## The uniaxial stress of Sr2HfTiO6 (Amm2) as a function of strain along [100] under uniaxial stress: search for the target value

For Sr2HfTiO6 (Amm2), the strain along [100] under uniaxial stress giving a uniaxial stress of -4.39 GPa within 0.60 GPa is located with MACE-MPA-0 calculations in MACE. The settings available for runs are limited to -2.4, -1.2, +1.2 and +2.4 %.

Starting at +2.4 %, the result is 5.43 GPa.
It is known that more stretching needs more tensile stress. With the current value too high, -1.2 % was therefore chosen next, and -2.95 GPa was obtained.
The last step went the right way but not far enough, so -2.4 % is tried next. It gives -5.99 GPa.
The search ends without a match. The results for -2.4 % and -1.2 %, which are adjacent settings, bracket -4.39 GPa, yet both fall outside the tolerance. -1.2 % comes closest, at -2.95 GPa. Linear interpolation places the target at roughly -1.8 %.

A complete list of the runs, in chronological order, is given below.

| strain (%) | uniaxial stress (GPa) |
|---|---|
| 2.4 | 5.43 |
| -1.2 | -2.95 |
| -2.4 | -5.99 |